The question is which of 13 crystals that contain indium has an effective electron mass of 0.07 mₑ, within 0.01 mₑ. The effective electron mass is calculated with PBE+D3 in SIESTA 5.4.2, one candidate at a time. Before these calculations, the structures had been relaxed with a different method, PBE.

Earlier calculations give the following band gaps for the candidates:

```
candidate	structure	band gap (eV)
Al3InO6	R3	3.513
AlGaIn2O6	R3	1.895
Ga3In4P7	R3m	0.615
Zn2AlGaIn2O8	R3m	1.476
Cs2InCuBr6	I4/mmm	0.704
Zn3Al2GaIn3O12	Cm	1.627
Zn3AlGa2In3O12	Cm	1.413
AlGaInAs3	Cm	0.439
AlIn5P6	P31m	0.977
AlGa2InO6	R3	2.355
Al5InP6	P31m	1.866
AlGaIn2S6	Cm	1.159
Al2Ga3InN6	P-4m2	1.490
```

For crystals that contain indium, previous results suggest that the band gap and the effective electron mass tend to rise together. So a candidate with a larger band gap is likely to have a larger effective electron mass as well.

The calculation for AlGaInAs3, the first candidate, gives 0.03 mₑ.

We are below the target, so I chose Ga3In4P7, which has a larger band gap (0.615 eV). The calculation gives 0.07 mₑ.

So this crystal is the one, found after two runs.